## Screening crystals with the fluorite structure for a crystal with a given mean nearest-neighbour distance

Suppose we need a crystal with a mean nearest-neighbour distance of 2.51 Å, within 0.03 Å, from a set of 14 crystals with the fluorite structure. Calculations with LDA in CP2K are done for one candidate after another.

The candidates and their known mean atomic mass are these:

| candidate | mean atomic mass (u) |
|---|---|
| SiO2 | 20.03 |
| TiH2 | 16.63 |
| CuCl2 | 44.82 |
| GePb2 | 162.34 |
| CO2 | 14.67 |
| ZrS2 | 51.78 |
| TiO2 | 26.62 |
| ZrO2 | 41.07 |
| LaN2 | 55.64 |
| GeO2 | 34.88 |
| CoSi2 | 38.37 |
| CaF2 | 26.02 |
| ZrH2 | 31.08 |
| MgCl2 | 31.74 |

The choice is guided by a trend seen in earlier results for crystals with the fluorite structure: a higher mean atomic mass mostly comes with a larger mean nearest-neighbour distance.

The search opens with TiH2, whose mean nearest-neighbour distance is 1.88 Å. Being below the target, this points to a higher mean atomic mass, so we try LaN2 at 55.64 u. It yields 2.49 Å. This is the crystal that was sought, so the search ends here.